# Screening of crystals that contain germanium for a given density

We screen 12 crystals that contain germanium for a density of 4.5 g/cm³, with a tolerance of 0.2 g/cm³. Each calculation uses PBE in GPAW 26.7.0 and treats a single candidate. Each candidate is listed with its known mean atomic mass.

```
candidate           mean atomic mass (u)
GePbO4 (I4_1md)                    57.30
ZrPd3Si2Ge2 (Pm)                   76.49
HfNiGe5 (P4/mmm)                   85.76
Hg3Ge3B2C2 (P-6m2)                 86.53
ZnIn2GeO6 (R-3)                    46.36
Si3Ge9Sn4 (Cm)                     75.80
Zr2GeO6 (P-3m1)                    39.01
Ru6SiGe2 (P-6)                     86.64
Hf2GeSn (R3m)                     137.08
Pd2SiGe (Pmc2_1)                   78.39
Si3Ge3N8 (C2)                      29.59
HfGe3O8 (Immm)                     43.70
```

The choice of candidates follows a trend in earlier results for crystals that contain germanium. There, a higher mean atomic mass mostly comes with a higher density. The search begins with ZrPd3Si2Ge2. Its density is 7.6 g/cm³. The value lies above the target, so we move to a lower mean atomic mass. Si3Ge3N8 has 29.59 u and gives 4.6 g/cm³. With this result inside the tolerance, the search identifies this crystal and stops.